The aim is to identify the biaxial strain in the (11-20) plane for which Ru4SiGe3 (R3) exhibits an in-plane stress of 3.0 GPa within 0.6 GPa. The calculations employ PET-MAD-S 1.6 as implemented in UPET 0.3.1. The set of settings at which runs were possible comprises -2, -1, +1 and +2 % and no others.

A first calculation is made at +2 %, giving 5.5 GPa. The value obtained so far is too high. Since more stretching needs more tensile stress, the next run used -1 %, which gave -3.0 GPa. A straight line through the last two runs reaches the target at approximately +1.1 %. The nearest available setting, +1 %, gives 2.8 GPa. With this result inside the tolerance, the search is complete after three runs in total.